## Reaching a wanted band gap in Li8HfO6 (R-3) by adjusting the biaxial strain in the (0001) plane

We now ask at which biaxial strain in the (0001) plane the band gap of Li8HfO6 (R-3) reaches 6.06 eV, to within 0.01 eV, and we answer this with calculations using r2SCAN in VASP 6.6.1. The crystal structures used here had been relaxed beforehand with PBEsol. The calculations, however, can be carried out only at 0, +1.2, +2.4 and +3.6 %, so any answer has to come from among these settings.

At 0 %, the first calculation gives a value of 6.11 eV.
A value that is too high at an end of the range tells us which way to go, since settings exist on one side only. The next step is +1.2 %, and this run gives 6.06 eV.
Since this is within the tolerance of the target, the search ends at this point.